Biaxial strain in the (11-20) plane at which MnNiP (P-62m) attains the wanted strain normal to the plane

Sought is the biaxial strain in the (11-20) plane at which MnNiP (P-62m) has a strain normal to the plane of -0.93 %, within 0.10 %. Calculations with PET-OMat-S in UPET are used. Results can be obtained at -1.6, -0.8, +0.8 and +1.6 % and at no intermediate or additional settings.

The calculation at -1.6 % yields 1.35 %. It is known that a crystal that is stretched in a plane usually gets thinner across it. With the current value too high, +0.8 % was therefore chosen next, and -0.68 % was obtained. Continuing in the same direction, a run at +1.6 % gives -1.30 %. The search ends without a match. The results for +0.8 % and +1.6 %, which are adjacent settings, bracket -0.93 %, yet both fall outside the tolerance. +0.8 % comes closest, at -0.68 %. Linear interpolation places the target at roughly +1.12 %.